# A target ionisation energy among films that contain lead

Among 8 films that contain lead, find one with an ionisation energy of 5.01 eV to within 0.01 eV. Each candidate needs its own LDA calculation in PySCF. Structural relaxation was done first, with PBE, not with the method used for the values here. Earlier calculations give the band gap of each candidate. They are listed below.

| candidate | crystal structure | film | band gap (eV) |
|---|---|---|---|
| PbTe(001) | rock salt | 19.7 Å | 1.0 |
| Pb3Te2Se(10-10) | P-3m1 | 7.9 Å | 0.5 |
| GeSn2Pb(11-20) | P3m1 | 4.6 Å | 0.3 |
| SnPbSeS(11-20) | R3m | 4.3 Å | 1.2 |
| SnPb2Se2S(11-20) | P3m1 | 4.3 Å | 1.3 |
| Pb2TeS(11-20) | R-3m | 8.9 Å | 1.1 |
| CsPbBr3(100) | I4/mcm | 16.6 Å | 2.1 |
| Pb4SeS3(10-10) | R-3m | 6.2 Å | 0.4 |

We use a rule from earlier results for films that contain lead. A larger band gap usually comes with a higher ionisation energy. This guides the choice.

SnPbSeS(11-20) comes first. Its ionisation energy is 5.04 eV. A smaller band gap should bring the value down. So we try Pb2TeS(11-20), at 1.1 eV. The result is 5.02 eV. That matches 5.01 eV. The search ends after two runs.